Which of 10 films with (11-20) faces has an ionisation energy of 5.07 eV, within 0.06 eV? The ionisation energy is calculated for one candidate at a time with PBE in GPAW. All structures are those obtained by prior relaxation with r2SCAN.

For each candidate, the band gap from earlier calculations is as follows.

```
candidate         crystal structure              film  band gap (eV)
SiGe3(11-20)                    R3m   4.0 Å, H-capped            2.2
Ba2PCl(11-20)                  R-3m             6.9 Å            0.5
HgCdTe2(11-20)                  R3m             9.4 Å            1.0
NaCNO(11-20)                    R3m             8.6 Å            4.6
Si3Ge(11-20)                    R3m  11.6 Å, H-capped            0.9
Zn2TeSe(11-20)                  R3m             8.3 Å            1.8
AlGaInAs3(11-20)               P3m1             6.2 Å            0.5
MgCdSeS(11-20)                 P3m1             6.3 Å            2.4
MgGeN2(11-20)                   R3m             9.6 Å            0.8
NaYS2(11-20)                   R-3m             9.8 Å            1.9
```

For films with (11-20) faces, earlier results indicate that the ionisation energy mostly rises with the band gap: a larger band gap usually means a higher ionisation energy. This informs the selection.

The first candidate, NaCNO(11-20), gives an ionisation energy of 6.07 eV. The value is too high. MgCdSeS(11-20) is calculated next, because its band gap of 2.4 eV is smaller. The result is 6.19 eV. With MgCdSeS(11-20) the result moved away from the target, so band gap is an imperfect guide. To lower the result, MgGeN2(11-20), with a smaller band gap of 0.8 eV, is calculated next: 4.84 eV. A straight line through the last two results puts the target at a band gap of about 1.1 eV. Of those left, HgCdTe2(11-20) comes nearest (1.0 eV) and gives 5.06 eV. This crystal is therefore the one sought, and the search ends.